Finding the pressure that gives GePbO2 (Cm) a target band gap

For GePbO2 (Cm), the band gap should come to 2.264 eV, within 0.009 eV. Calculations with HSE06@PBE in GPAW determine the pressure needed. The structures used here had first been relaxed with rev-vdW-DF2. Calculations are available only at the following settings: 0, 0.5, 1 and 2 GPa.

The search begins at 2 GPa, with a result of 2.150 eV. Starting at an extreme setting gave a value below the target. The remaining candidates therefore all lie on one side, and 0.5 GPa is tried next. The result is 2.259 eV. With this value inside the tolerance, no further runs are needed.